Finding a crystal with a chosen change in volume per atom among molybdenum-doped crystals that contain tungsten

Using UPET 0.3.1 with PET-OMAD-S, we calculate the change in volume per atom of one candidate at a time until one of the 9 molybdenum-doped crystals that contain tungsten comes within 0.010 % of −0.109 %.

The following table gives the distance to the site's neighbours for each candidate, as obtained in earlier calculations.

| candidate | crystal structure | defect | mean distance to neighbours (Å) |
|---|---|---|---|
| TiWCS | P-6m2 | Mo-doped, cell of 32 atoms | 2.13 |
| IrWO5 | Amm2 | Mo-doped, cell of 28 atoms | 1.94 |
| Rh3W | P6_3/mmc | Mo-doped, cell of 24 atoms | 2.70 |
| HfW2 | cubic Laves | Mo-doped, cell of 24 atoms | 3.14 |
| TiW2 | CdI2 type | Mo-doped, cell of 27 atoms | 2.72 |
| Ta2RuW | P4/mmm | Mo-doped, cell of 32 atoms | 2.74 |
| WSi2 | I4/mmm | Mo-doped, −2.4% biaxial strain in the (001) plane, cell of 27 atoms | 2.59 |
| HfWO5 | Pmma | Mo-doped, cell of 28 atoms | 1.90 |
| WTeO6 | R-3 | Mo-doped, +1% biaxial strain in the (0001) plane, cell of 32 atoms | 1.90 |

The search is guided by a trend seen in earlier results for molybdenum-doped crystals that contain tungsten, where a larger distance to the site's neighbours mostly goes with a smaller change in volume per atom.

For Mo-doped TiW2, our first candidate, the calculation gives −0.142 %.

We fell short, so next comes Mo-doped Rh3W, whose distance to the site's neighbours of 2.70 Å is smaller. Its result is −0.111 %.

This result agrees with −0.109 % within the tolerance, and the search ends with this crystal after two runs.